Using SevenNet-l3i5 in SevenNet 0.13.0, we calculate the elastic constant C13 of 8 crystals of space group P3m1 that contain carbon in sequence until one reaches 186.67 GPa within 4.00 GPa. The table lists the formation energy for every candidate, taken from previous calculations.

```
candidate    formation energy (eV/atom)
Si7GeC8                          -0.175
TaSi7Ge4C4                        0.194
Ti2NbCN2                         -1.307
TaCr2MoCN3                       -0.274
SiSnPbC                           0.595
ZrNbC                            -0.578
VSi2C3                           -0.101
Ti3Nb3Al2C4                      -0.721
```

Earlier results for crystals of space group P3m1 that contain carbon show that a higher formation energy mostly goes with a lower elastic constant C13, which guides the choice of candidates.

The search begins with ZrNbC. Its calculated elastic constant C13 is 90.09 GPa.

This is too low, so a crystal with a lower formation energy follows: Ti2NbCN2, with -1.307 eV/atom. It gives 197.25 GPa.

This is too high, so a crystal with a higher formation energy follows: Ti3Nb3Al2C4, with -0.721 eV/atom. It gives 116.10 GPa.

Within the candidate set, the search yields no hit. The expected formation energy of the wanted crystal, inferred from the results and the guiding rule, lies between -1.307 eV/atom and -0.721 eV/atom. No untried candidate falls in this range. The closest computed value is 197.25 GPa, for Ti2NbCN2.